## Screening single layers for a chosen electron affinity

Aim of this series: pick out, from 10 single layers, a crystal with an electron affinity of 4.54 eV within 0.07 eV, calculating one candidate at a time with WC in SIESTA.

Known from previous calculations, the band gap of the candidates was as follows.

| candidate | band gap (eV) |
|---|---|
| BAs | 0.878 |
| BiSbCl6 | 2.857 |
| HgPbBr4 | 2.303 |
| BiSbI6 | 2.336 |
| MgO | 3.410 |
| BiSbBr6 | 2.610 |
| BiBr3 | 2.971 |
| ZrHfSn2Se8 | 0.603 |
| ZnCl2 | 4.972 |
| BiCl3 | 3.322 |

Earlier results for single layers showed that those with a larger band gap mostly had a smaller electron affinity. This guided the choice of candidates.

1. The first crystal calculated was ZnCl2, with a result of 2.68 eV.
2. Since the value was too low, the next candidate needed a smaller band gap. BiBr3, at 2.971 eV, was run and gave 4.28 eV.
3. A straight line through the last two results put the target at a band gap of about 2.646 eV. Of those left, BiSbBr6 came nearest (2.610 eV) and gave 4.02 eV.
4. The run on BiSbBr6 did not follow the rule of thumb and took the result away from the target. Other factors besides the band gap were at work. The search went on. Result too low. Moved to a smaller band gap with HgPbBr4 (2.303 eV): 4.53 eV.

The value fell within the tolerance, so the search ended with this crystal.